Our aim is a film height of 11.114 Å for LaBiS2O (single layer), within 0.030 Å, by choosing the biaxial strain in its plane. We find the right setting through PBE calculations done with Quantum ESPRESSO. For this question, results are available only for -1.6, -0.8, 0, +0.8 and +1.6 %.

We begin at 0 %, which gives 11.241 Å.

Since the result is too high and one run does not show which way to move, a second run follows at +1.6 %. It yields 10.950 Å.

Fitting a straight line to the last two points, we expect the target at roughly +0.70 %. The closest available choice, +0.8 %, yields 11.097 Å.

That lies close enough to the target of 11.114 Å, and the search is complete after three runs.